For W (bcc), the biaxial strain in the (110) plane is adjusted until the calculated Drude plasma energy lies within 0.010 eV of 7.140 eV. All runs use revPBE in SIESTA. The set of permitted settings is restricted to 0, +0.75, +1.5 and +2.25 %.

The search begins at 0 %, where the value obtained is 7.250 eV. An extreme setting was used first and gave a value above the target. The search is thus confined to the settings on the opposite side, of which +1.5 % is taken next. It yields 7.146 eV. The result lies within the tolerance, so the search ends here.